**Which biaxial strain in the (110) plane gives AlP (zinc blende) the volume per atom we want?**

At which biaxial strain in the (110) plane does the volume per atom of AlP (zinc blende) reach 20.62 Å³, to within 0.02 Å³? Calculations with SevenNet-0 in SevenNet can answer that. Here the choice is restricted: a run can be set up at -1, -0.5, 0, +0.5 and +1 %, but nowhere else.

The search opens at 0 %, with a result of 20.84 Å³.

It is well established that stretching a crystal usually gives it more volume. Given that the current value is too high, -1 % is the natural next choice, and it yields 20.62 Å³. This lands close enough to the target of 20.62 Å³, and the search stops there.